Target: effective electron mass of 0.258 mₑ, tolerance 0.009 mₑ. Candidates: 9 crystals of space group Pmmm. Method: PBEsol. Program: VASP. Calculations are made one candidate at a time. Table: band gap of each candidate, taken from earlier calculations.

```json
[
  {"candidate": "NaMgHBr2", "band gap (eV)": 3.50},
  {"candidate": "Cs2SnPbIBr5", "band gap (eV)": 0.65},
  {"candidate": "Rb2SnPbIBr5", "band gap (eV)": 0.60},
  {"candidate": "RbMgHBr2", "band gap (eV)": 3.90},
  {"candidate": "NaCdHBr2", "band gap (eV)": 1.46},
  {"candidate": "Cs2Pb2I3Br3", "band gap (eV)": 1.11},
  {"candidate": "YSc3In2N6", "band gap (eV)": 0.63},
  {"candidate": "BaMgZrHfO6", "band gap (eV)": 1.99},
  {"candidate": "KMgHBr2", "band gap (eV)": 3.94}
]
```

Among crystals of space group Pmmm, a larger band gap has mostly gone with a larger effective electron mass in earlier results. The next candidate is chosen on this basis.

The search begins with NaCdHBr2, which gives 0.373 mₑ. The value is too high. Rb2SnPbIBr5, with its smaller band gap of 0.60 eV, is calculated next and yields 0.135 mₑ. Linear estimate: target at band gap ≈ 1.04 eV. Nearest remaining candidate: Cs2Pb2I3Br3, band gap 1.11 eV. Result: 0.153 mₑ. Outcome: no match. Expected range of band gap, derived from the results so far and the search rule: 1.11 eV to 1.46 eV. Untried candidates within this range: none. Closest computed value: 0.153 mₑ, for Cs2Pb2I3Br3. Runs performed: three runs.